The aim here is to find the share of Zn replaced by Mg at which Zn6Al3GaO12 (Cm) has a Poisson's ratio of 0.3529, give or take 0.0002, using calculations with MACE-MPA-0 in MACE 0.3.16. The calculations can only be run at a fixed set of settings, however: 16.7, 50, 83.3 and 100 %.

The opening run is made at 100 % and returns 0.3672.
The search began at an extreme setting, and the result came out too high. That leaves settings on one side only. Trying 50 % next gives 0.3530.
This falls within the tolerance of the target, and the search ends after two runs.